## Finding a target ionisation energy among films with (10-10) faces

Question: which of 14 films with (10-10) faces has an ionisation energy of 4.99 eV, within 0.09 eV? Method: PBE in Quantum ESPRESSO, one candidate per run. The band gaps of the candidates come from earlier calculations. They are as follows.

| candidate | crystal structure | film | band gap (eV) |
|---|---|---|---|
| SiC(10-10) | wurtzite | 10.7 Å, H-capped | 2.77 |
| GaInS3(10-10) | R32 | 7.4 Å | 1.32 |
| LiZnSb(10-10) | P6_3mc | 7.7 Å | 0.26 |
| Mg3Cd3Te2SeS3(10-10) | P31m | 13.0 Å | 1.76 |
| VGaC2(10-10) | P6_3mc | 14.3 Å | 0.23 |
| GaP(10-10) | wurtzite | 6.7 Å | 1.57 |
| Cd2TeSe(10-10) | – | 8 Å, Te at the surface | 0.98 |
| CuCl(10-10) | wurtzite | 13.3 Å | 1.13 |
| ScInO3(10-10) | P6_3/mmc | 6.0 Å | 1.49 |
| MgS(10-10) | P6_3mc | 7.0 Å | 2.77 |
| Pb6SeS5(10-10) | P-3m1 | 11.1 Å | 0.87 |
| Al3In3Sb2AsP3(10-10) | P31m | 12.6 Å | 0.67 |
| V2Tl4O7(10-10) | P-3m1 | 5.3 Å | 2.60 |
| GaN(10-10) | wurtzite | 11.2 Å | 1.47 |

Earlier results for films with (10-10) faces show that a larger band gap mostly goes with a higher ionisation energy. This guides the choice of candidates.

First candidate: V2Tl4O7(10-10), with an ionisation energy of 5.80 eV. Too high. Mg3Cd3Te2SeS3(10-10) is chosen next for its smaller band gap of 1.76 eV. The result is 5.93 eV. The result for Mg3Cd3Te2SeS3(10-10) moved away from the target, against the rule of thumb. The band gap is not all that counts. As the value is too high, the search moved to a smaller band gap, choosing Pb6SeS5(10-10) (0.87 eV). The calculation gave 4.87 eV. By a straight line through the last two results, the target lies at a band gap of about 0.97 eV. Among those not yet calculated, Cd2TeSe(10-10) is closest, with 0.98 eV. Its result is 5.08 eV. The crystal meets the target. No further candidates are needed.